### Band gap of ZnCd2Te2Se (Imm2) as a function of biaxial strain in the (100) plane

We want the biaxial strain in the (100) plane at which ZnCd2Te2Se (Imm2) has a band gap of 0.739 eV, with a tolerance of 0.020 eV. Each run is a GLLB-SC calculation in GPAW 26.7.0. The crystal structures were relaxed beforehand with a different method, r2SCAN. The available settings are 0, +1, +2 and +3 %. Values between them cannot be run.

We start at 0 %. The result is 1.201 eV. The result of the first run, made at the edge of the range of settings, was above the target. This leaves settings on one side only. Of these, +1 % is run next, with the result 1.048 eV.

A linear estimate from the last two runs puts the target near +3.0 %. We use the closest available setting, +3 %. It gives 0.737 eV. The run at +3 % gives 0.737 eV and meets the target. In total, three runs were made.